The task is to find the strain along [100] under uniaxial stress at which ZrHfNbN3 (Imm2) has a transverse strain of 0.6 %, within 0.1 %. I use PBEsol in VASP for the calculations. Keep in mind that the calculations cover just -2, -1, +1 and +2 %. Values in between were not computed.

I begin with +2 %, which yields −0.6 %. The value so far is too low. Since a crystal that is stretched in one direction usually shrinks across it, I know which side to search on, and I try −1 % next. It gives 0.3 %. The linear estimate from the last two runs is about −2.0 %. I use −2 %, the nearest available setting, which gives 0.6 %. Close enough: the search finishes here, after three runs in total.